The mean nearest-neighbour distance across crystals that contain germanium and the search for a target value

We search 11 crystals that contain germanium for a mean nearest-neighbour distance of 2.9086 Å. The tolerance is 0.0400 Å. Candidates are calculated one at a time with vdW-DF-cx in SIESTA 5.4.2. We already know the mean atomic mass of every candidate. It is listed below:

\begin{tabular}{lr}
\hline
candidate & mean atomic mass (u) \\
\hline
CuGeO2 (P4/nmm) & 42.0 \\
GeSb2Te2Se2 (R3m) & 104.2 \\
Ge3N4 (I-43d) & 39.1 \\
Ge2Sn2Se7S (Cm) & 80.6 \\
SiGePb2 (C2/m) & 128.8 \\
ZrTiGe2 (P-6m2) & 71.1 \\
GeSnO2 (Cm) & 55.8 \\
GeO2 (P4\_32\_12) & 34.9 \\
NbCo6Si2Ge4 (P-6m2) & 61.0 \\
GeSe (NiAs type) & 75.8 \\
TiIr3Si3Ge (Pm) & 97.7 \\
\hline
\end{tabular}

Earlier results on crystals that contain germanium help here. Where the mean atomic mass is higher, the mean nearest-neighbour distance is mostly larger. The next candidate is chosen on this basis. Starting with Ge2Sn2Se7S, we obtain 2.6132 Å. We are below the target. We pick a crystal with a higher mean atomic mass. That is GeSb2Te2Se2, with 104.2 u, and it gives 2.8948 Å. The target was 2.9086 Å. This crystal meets it, so the search stops here.